The question is what pressure brings the density of Ba2NbBiO6 (P4/mmm) to 7.40 g/cm³, give or take 0.04 g/cm³. It is settled by LDA calculations in VASP 6.6.1. Calculations are limited to 0, 4, 8, 12 and 16 GPa.

Starting at 0 GPa, the value comes out at 7.22 g/cm³.

So far the result is too low. It is known that pressure raises the density. The search therefore moves to 4 GPa, which gives 7.42 g/cm³. That is within the tolerance, so the search ends here.